## A chosen volume per atom sought among crystals of space group I4/mmm

Which of 9 crystals of space group I4/mmm has a volume per atom of 30.35 Å³ within 0.70 Å³? Volume per atom is calculated one candidate at a time with PBE in VASP 6.6.1.

Mean atomic mass, already known, for each candidate:

```
candidate  mean atomic mass (u)
ReBi2                     201.4
EuH4                       31.2
CdTe3                     123.8
Al4As                      36.6
MgH2                        8.8
MgIr2H2                    82.2
Zn2HO4                     28.0
Li3H2                       4.6
YAl2N3                     30.8
```

Earlier results for crystals of space group I4/mmm show that a higher mean atomic mass mostly goes with a larger volume per atom. This guides the choice of candidates.

Li3H2 first. Its volume per atom comes out as 9.87 Å³.

Below the target, so a higher mean atomic mass is tried next. CdTe3, at 123.8 u, gives 30.78 Å³.

This crystal is the one looked for, and the search ends here.